We search 14 crystals of space group C2/m for one with a maximum zone-centre phonon frequency without LO shift of 401.71 cm⁻¹ to within 20.00 cm⁻¹. Candidates are calculated one after another using PET-MAD-S 1.6 in UPET.

Earlier calculations provide the mean nearest-neighbour distance for every candidate. These values are collected below.

| candidate | mean nearest-neighbour distance (Å) |
|---|---|
| Nb3Mo4 | 2.75 |
| GaIn2Sb2P | 2.63 |
| Y2Al3As2 | 2.73 |
| Nb2W2Mo | 2.76 |
| Nb2Mo3 | 2.76 |
| Zn3Te2Se | 2.68 |
| Hf3C2N | 2.29 |
| Ca4NbPS8 | 2.51 |
| Hf4CuAg | 2.87 |
| NbW4 | 2.74 |
| YSc4N5 | 2.22 |
| HfTiMo2S8 | 2.44 |
| TaReSi4 | 2.60 |
| Sr3CdF8 | 2.41 |

Earlier results for crystals of space group C2/m show a tendency for the maximum zone-centre phonon frequency without LO shift to be lower when the mean nearest-neighbour distance is larger. This is used to guide the selection. For Y2Al3As2, the first candidate, the maximum zone-centre phonon frequency without LO shift comes out as 282.78 cm⁻¹. Because this is too low, the search moves to TaReSi4, a crystal with a smaller mean nearest-neighbour distance of 2.60 Å. Its result is 400.10 cm⁻¹. The search thus ends with this crystal, which meets the target within the tolerance.